The target is a lattice parameter c of 3.2394 Å for Sc3InN4 (Cmmm), with a tolerance of 0.0100 Å. Runs with optB88-vdW in SIESTA 5.4.2 are made at different values of the share of Sc replaced by Al until it is met. Runs can be carried out at 0, 33.3, 66.7 and 100 %, and at no other setting.

A first run at 33.3 % gives 3.1532 Å. The value so far falls short of the target. To find the direction, a second run is made at 0 %, which gives 3.2389 Å. This meets the target of 3.2394 Å within the tolerance. Two runs were needed in total.